The task is to find, among 13 crystals of three elements, one with a mean nearest-neighbour distance of 2.4440 Å to within 0.0400 Å. Candidates are calculated one by one with PBEsol in VASP 6.6.1. Each candidate's mean atomic mass, known beforehand, is given in the table below.

| candidate | structure | mean atomic mass (u) |
|---|---|---|
| Li2VF6 | P4_2/mnm | 19.87 |
| Li2PdSb | F-43m | 60.52 |
| AuSbS2 | P3m1 | 95.71 |
| GaNO4 | I-4 | 24.62 |
| NiReAs | half-Heusler | 106.61 |
| VNiSb | half-Heusler | 77.13 |
| Li2CuO2 | Immm | 21.88 |
| AlGaRh2 | R-3m | 75.63 |
| Zr2HfN3 | P-6m2 | 67.16 |
| K2AgCl3 | P-3m1 | 48.74 |
| RbBr2Cl | P4/mmm | 70.18 |
| BaCoF4 | Cmc2_1 | 45.38 |
| KLaSb | Imm2 | 99.92 |

Earlier results for crystals of three elements show that those with a higher mean atomic mass mostly have a larger mean nearest-neighbour distance. This guides the choice of candidate.

Starting with BaCoF4, one obtains 2.1058 Å. The value lies below the target, so Zr2HfN3, whose mean atomic mass of 67.16 u is higher, is calculated next, giving 2.2620 Å. A straight line through the last two results puts the target at a mean atomic mass of about 92.54 u. Of the candidates left, AuSbS2 comes nearest (95.71 u), and it gives 2.4343 Å. The result falls within the tolerance of the target, so this is the crystal being sought.